Runs with PBE in VASP are used to determine the pressure at which Os (hcp) has a density of 22.178 g/cm³, within 0.020 g/cm³. Results can only be obtained for 0, 1.5, 3, 4.5 and 6 GPa.

Starting at 0 GPa, the result is 22.137 g/cm³. At this stage the result is too low. It is known that pressure raises the density, so the search moved to 1.5 GPa, which gave 22.218 g/cm³. No available setting reaches 22.178 g/cm³ within the tolerance. The adjacent settings 0 GPa and 1.5 GPa give results on either side of it. Setting 1.5 GPa is the closer, with 22.218 g/cm³, and a linear estimate between the two gives about 0.8 GPa.